Here is our question. At which thickness of a film with (0001) faces does the electron affinity of Na3Sb (P6_3/mmc) reach 2.32 eV, within 0.01 eV? We answer it with PBE calculations in Quantum ESPRESSO 7.5. Only the following settings can be chosen for a run: 4.8, 9.5, 14.3 and 19.1 Å.

We begin at 9.5 Å. The first run gives 2.30 eV. The target is higher than this. With only one run, the direction is unknown. So we also calculate at 4.8 Å, which yields 2.21 eV. The direction was wrong. We switch to 19.1 Å, on the other side. This yields 2.35 eV. Runs at 9.5 Å and 19.1 Å enclose the target. The next setting, 14.3 Å, sits between them. It yields 2.32 eV. This result is within the tolerance. No more runs are needed.